We search 10 crystals of space group P3_221 for a band gap of 1.9 eV within 0.2 eV, running PBE in Quantum ESPRESSO for one candidate after another.

The mean nearest-neighbour distance of each candidate is known from earlier calculations:

```
candidate,mean nearest-neighbour distance (Å)
HgTe,2.7509
TiO2,1.8175
AlAsO4,1.7243
SiO2,1.6263
SnO2,1.9691
AlPO4,1.5782
AlNO4,1.4486
AlSbO4,1.7915
AlBiO4,1.8192
CO2,1.4041
```

For crystals of space group P3_221, earlier results link a larger mean nearest-neighbour distance to a smaller band gap in most cases. This trend guides which candidate is tried next.

First, AlPO4 is calculated, giving a band gap of 5.6 eV.

Since the value is too high, we choose SnO2, whose mean nearest-neighbour distance is larger at 1.9691 Å. The result is 1.9 eV.

It is the crystal that was looked for, found after two runs.